Here we want to know what pressure brings the band gap of ZrSnPb2O6 (P4/mmm) to 2.508 eV, within a tolerance of 0.001 eV. Each step is a calculation with TPSS using VASP. The structures used here were relaxed beforehand with a different method, r2SCAN. For this question, the allowed settings are 0, 4, 8 and 16 GPa. A run at any other setting is not possible.

As a first run, we take 0 GPa. This gives 2.395 eV.
Because we started at an extreme setting and the result was too low, there is only one direction left to go. Next comes 4 GPa, which gives 2.487 eV.
That moved toward the target but fell short. The next run is at 16 GPa, further along, and gives 2.511 eV.
The target lies between the results at 4 GPa and 16 GPa, so the next run is at 8 GPa, between the two. It gives 2.508 eV.
Here the result matches the target of 2.508 eV within the tolerance, and the search ends.